Using PET-OMat-S in UPET, I searched for the shear strain between [001] and [010] at which the mean nearest-neighbour distance of Ga4Sb2AsP (Cm) equals 2.4819 Å, within a tolerance of 0.0005 Å. Only the settings 0, +2.25, +4.5 and +6.75 % can be run, and no values in between.

A first run at +4.5 % gave a value of 2.4854 Å.
Since the value was too high and the direction was not yet known, I made a second run at 0 %, obtaining 2.4921 Å.
On a straight line through the two latest runs, the target falls at about +6.9 %. The run at +6.75 %, the closest available, gave 2.4817 Å.
With this result the target is met within the tolerance, after three runs.

All runs referred to so far appear in the table below, in the sequence in which they were performed.

| strain (%) | mean nearest-neighbour distance (Å) |
|---|---|
| 4.5 | 2.4854 |
| 0 | 2.4921 |
| 6.75 | 2.4817 |